My aim is a crystal among 10 crystals of space group Pm with a Young's modulus of 169.73 GPa, give or take 5.00 GPa. I run PET-OMat-S calculations in UPET for one candidate after another. The table below gives the mean nearest-neighbour distance of each candidate, as known from earlier calculations.

```
candidate,mean nearest-neighbour distance (Å)
Co3PtGe4,2.3825
Ti2Pt2Si3Ge,2.5090
Mg3ZnCdTe5,2.7752
Ni5Pd3Si2Ge6,2.4017
NiPdIr2Ge4,2.4588
VPd3Pt2Si3,2.4620
VCo8Si2Ge,2.3420
CdHg5S6,2.5880
Pt2SiGe,2.4710
TiNiW2Ge8,2.5810
```

I used a trend from earlier results for crystals of space group Pm. Those with a larger mean nearest-neighbour distance mostly have a lower Young's modulus. First I calculated Mg3ZnCdTe5, and the Young's modulus is 35.70 GPa. The value is too low. So the next pick is Ti2Pt2Si3Ge, whose mean nearest-neighbour distance is smaller, at 2.5090 Å. It gives 127.53 GPa. From a linear estimate over the last two runs, the mean nearest-neighbour distance should be about 2.3867 Å. The closest remaining candidate is Co3PtGe4 at 2.3825 Å, which gives 168.30 GPa. With this result, I have found the crystal I was looking for, after three runs.